**Finding the biaxial strain in the (001) plane at which Y2SiGeO7 (Pm) attains a chosen volume per atom**

Using PBE in Quantum ESPRESSO, I searched for the biaxial strain in the (001) plane at which the calculated volume per atom of Y2SiGeO7 (Pm) equals 13.87 Å³ to within 0.03 Å³. Calculations can be carried out only at the following settings: -2, -1, 0, +1 and +2 %.

I started the search at 0 %, which gave 13.67 Å³.

The value obtained so far was too low. Since stretching a crystal usually gives it more volume, I chose +1 % as the next setting, which gave 13.85 Å³. This is close enough to 13.87 Å³ to fall within the tolerance, so no further runs were needed.